Using PBEsol in Quantum ESPRESSO 7.5, we vary the biaxial strain in the (001) plane for Li2S (antifluorite) until its strain normal to the plane comes to -0.703 %, within 0.090 %. Runs are possible only at the following settings: -2, -1, +1 and +2 %.

Our first run is at -1 %. It yields 0.481 %. The current result is too high. We know that a crystal that is stretched in a plane usually gets thinner across it, so we move to +1 %, and the value there is -0.454 %.

From the last two runs, a linear estimate places the target at about +1.5 %. At +2 %, the nearest available setting, we obtain -0.901 %. The search stops without a setting that hits -0.703 % within the tolerance. The results for the neighbouring settings +1 % and +2 % bracket the target, and +2 % is the closer of the two, at -0.901 %. A linear estimate places the target at roughly +1.6 %.